The aim of this series is to determine at which pressure the lattice parameter a of CoPt (WC type) reaches 2.663 Å, within 0.001 Å. Calculations with PBEsol in VASP 6.6.1 are used to answer this. The available settings are limited to 0, 2, 4, 6 and 8 GPa, and calculations at intermediate values are not possible.

The initial run was made at 0 GPa and produced 2.680 Å. Because pressure usually shortens the lattice parameters, a value that is too high indicates which side of the range to pursue. The run at 4 GPa was chosen on that basis and yields 2.667 Å. A linear estimate from the last two results places the target at about 5.2 GPa. The run was made at 6 GPa, the closest setting available, and yielded 2.661 Å. No setting was found. The settings 4 GPa and 6 GPa are neighbours, and their results enclose the target of 2.663 Å, but each lies outside the tolerance. The result of 6 GPa, 2.661 Å, is the closer one. By linear interpolation, the target corresponds to approximately 5.3 GPa.

The following table records each of these runs in the sequence in which it was performed.

```
pressure (GPa),a (Å)
0,2.680
4,2.667
6,2.661
```